The effective hole mass of Mo2Te3Se (P3m1) depends on the biaxial strain in the (0001) plane. Target: 2.055 mₑ, tolerance 0.030 mₑ. Each run is a rev-vdW-DF2 calculation in VASP 6.6.1. Results can be obtained only for -0.75, 0, +0.75 and +1.5 %.

Run 1 at 0 % gives 1.767 mₑ. Too low. The direction is not yet known. A probe at +1.5 % gives 1.371 mₑ.

The last two points, joined by a straight line, hit the target near -1.09 %. Next run: -0.75 %. Result: 2.054 mₑ. This is within the tolerance. The search ends after three runs.